# Which of the crystals that contain oxygen has the required minimum direct gap

This search covers 15 crystals that contain oxygen. The goal is a minimum direct gap of 2.81 eV within 0.20 eV, and candidates are calculated one after another using PBE+D4 in CP2K. Keep in mind that the geometries come from an earlier relaxation with PBE.

For each candidate the mean atomic mass is known in advance. The values are as follows.

| candidate | structure | mean atomic mass (u) |
|---|---|---|
| LuAlO3 | R3c | 50.0 |
| NaAuO2 | C2/m | 63.0 |
| MgZn2CdO4 | Cm | 41.4 |
| Ga2O3 | C2/m | 37.5 |
| Na2ZnSi2O6 | Fdd2 | 24.0 |
| TeO3 | R-3c | 43.9 |
| LaAlO3 | cubic perovskite | 42.8 |
| CaZn5O6 | P31m | 38.6 |
| AlGa2InO6 | R3 | 37.7 |
| CaCO3 | Pnma | 20.0 |
| Al2GaInO6 | Cm | 33.5 |
| Cs2Na2Sb2O5 | Cm | 57.8 |
| Al6Cd4SO12 | I-43m | 36.3 |
| Al2O3 | R-3c | 20.4 |
| SiO2 | P6_3/mmc | 20.0 |

Earlier results for crystals that contain oxygen show that those with a higher mean atomic mass mostly have a smaller minimum direct gap. We use this to guide the choice of the next candidate.

We start with AlGa2InO6. It gives 2.55 eV. Too low. We move to a crystal with a lower mean atomic mass, namely Al6Cd4SO12 (36.3 u), which gives 2.77 eV. This is close enough to the target, and the search among the candidates ends here after two runs.